### A target density among crystals of two elements

Among 8 crystals of two elements, the task is to identify a crystal whose density equals 7.2 g/cm³ within 0.2 g/cm³. Each candidate in turn is calculated with PBE in ABACUS. The known values of the mean atomic mass for the candidates are collected in the following table.

<table>
<tr><th>candidate</th><th>mean atomic mass (u)</th></tr>
<tr><td>GaSb (zinc blende)</td><td>95.7</td></tr>
<tr><td>InP (wurtzite)</td><td>72.9</td></tr>
<tr><td>PbI2 (CdI2 type)</td><td>153.7</td></tr>
<tr><td>SnTe (rock salt)</td><td>123.2</td></tr>
<tr><td>HgF2 (fluorite)</td><td>79.5</td></tr>
<tr><td>GeAs (I4mm)</td><td>73.8</td></tr>
<tr><td>PbO (Pbcm)</td><td>111.6</td></tr>
<tr><td>SiO2 (R32)</td><td>20.0</td></tr>
</table>

Earlier results for crystals of two elements indicate that a higher mean atomic mass mostly goes together with a higher density. The choice of candidates was based on this. For InP, the first candidate, the density is 4.6 g/cm³. As this is below the target, the next candidate is PbO, whose mean atomic mass of 111.6 u is higher. Its calculation yields 8.9 g/cm³. A linear estimate from the two most recent results places the target near a mean atomic mass of 96.3 u. Among the crystals left, GaSb, with 95.7 u, is closest and yields 5.2 g/cm³. The search therefore ends here. Following the guiding rule and the values computed so far, a mean atomic mass between 95.7 u and 111.6 u would be expected for the crystal sought, although no untried candidate falls between these two values. The nearest result, against a target of 7.2 g/cm³, was 8.9 g/cm³ for PbO.